## Finding the strain along [001] under uniaxial stress that gives SrCuO2 (P4/mmm) a chosen transverse strain

This section follows a search for the strain along [001] under uniaxial stress at which the transverse strain of SrCuO2 (P4/mmm) equals −0.10 % within 0.02 %, using PBEsol in VASP 6.6.1. Runs exist for -1.5, -0.75, +0.75 and +1.5 % and for no other settings, so the question has to be answered on this grid.

Our first run is at −0.75 %. It gives 0.09 %.

As a crystal that is stretched in one direction usually shrinks across it, and the present value is too high, the search moves towards +1.5 %. With this setting we obtain −0.17 %.

A straight line through the last two runs reaches the target at about +0.89 %. The nearest setting available is +0.75 %, which gives −0.09 %.

Since this lies within the tolerance, no further runs are needed. In total the search took three runs.